At what pressure does CaTe (rock salt) get a volume per atom of 27.96 Å³, within 0.20 Å³? Calculations with PET-MAD-S 1.6 in UPET answer that. Settings other than 0, 2, 4, 6 and 8 GPa could not be run, so only those values are covered.

A first run at 0 GPa yields 32.55 Å³.

Here the physics helps: pressure lowers the volume per atom. With the current value too high, the search moves to 2 GPa, giving 31.09 Å³.

The last two results, joined by a straight line, hit the target at roughly 6.3 GPa. So next is 6 GPa, giving 28.79 Å³.

A straight line through the last two runs reaches the target at about 7.4 GPa. The nearest available setting is 8 GPa, which gives 27.87 Å³.

Close enough: the result is within tolerance, and four runs were needed in total.